# Crystals that contain lead: selection by volume per atom

The volume per atom of 9 crystals that contain lead is calculated one by one with r2SCAN+rVV10 (VASP) until one reaches 26.426 Å³ within 0.400 Å³. Candidates with their known mean atomic mass:

```json
[
  {"candidate": "Pb2Bi2Se5", "structure": "P-3m1", "mean atomic mass (u)": 136},
  {"candidate": "SiPb2C", "structure": "P-6m2", "mean atomic mass (u)": 114},
  {"candidate": "PbSe", "structure": "P6_3mc", "mean atomic mass (u)": 143},
  {"candidate": "PbZrO3", "structure": "R3m", "mean atomic mass (u)": 69},
  {"candidate": "Pb4Bi2Te2S5", "structure": "R-3m", "mean atomic mass (u)": 128},
  {"candidate": "AlSiPbH", "structure": "P3m1", "mean atomic mass (u)": 66},
  {"candidate": "SnPbSeS", "structure": "Amm2", "mean atomic mass (u)": 109},
  {"candidate": "K4PbO4", "structure": "P-1", "mean atomic mass (u)": 48},
  {"candidate": "SnPbO2", "structure": "Pmma", "mean atomic mass (u)": 89}
]
```

The choice of candidates relies on earlier results for crystals that contain lead, in which a higher mean atomic mass has mostly come with a larger volume per atom.

The first candidate, AlSiPbH, gives 18.553 Å³.

This is too low, so the next candidate has a higher mean atomic mass: SnPbSeS, with 109 u. It gives 26.286 Å³.

This is the crystal sought. Search closed.